# Finding the thickness of a film with (100) faces that gives Si2CN4 (Aea2) the wanted band gap

The task is to find out at which thickness of a film with (100) faces the band gap of Si2CN4 (Aea2) equals 3.593 eV, within 0.005 eV, using calculations with LDA in SIESTA. Keep in mind that the structures were first relaxed with PBEsol, and only then were the values calculated with another method. One practical point before we go on: calculations can be done only at 5.5, 8.3, 11 and 13.8 Å.

For a start, we try 5.5 Å, which gives 3.427 eV. Here is what we know so far: the first run used the end of the range, and its value is too low. The remaining settings all lie on one side of it. Trying 8.3 Å next, we get 3.461 eV. Since the last step helped but fell short, the next run goes further, to 11 Å. It gives 3.579 eV. We moved in the right direction, but not far enough yet. The next run is at 13.8 Å, and it gives 3.592 eV. This result is within the tolerance, and we are done after four runs.